Finding the biaxial strain in the (0001) plane that gives Li8GeO6 (R-3) a chosen band gap

The aim is to find the biaxial strain in the (0001) plane at which Li8GeO6 (R-3) has a band gap of 4.176 eV, to within 0.020 eV. Each trial setting is calculated with PBE using CP2K 2026.2. The crystal structures used here had been relaxed beforehand with PBEsol. Runs are available at -0.8, 0, +0.8 and +1.6 % and at no other settings.

At 0 %, the starting point, the calculation yields 4.223 eV. The value lies above the target. One point does not show the direction of change, so we try +1.6 % next and get 4.053 eV. Drawing a straight line through the last two points puts the target near +0.44 %. We run the closest available setting, +0.8 %, and obtain 4.138 eV. We therefore have to stop without a setting that meets the target. The results for 0 % and +0.8 % bracket the target of 4.176 eV, but both miss the tolerance. +0.8 % comes closest, giving 4.138 eV. A straight line between the two results crosses the target at about +0.44 %.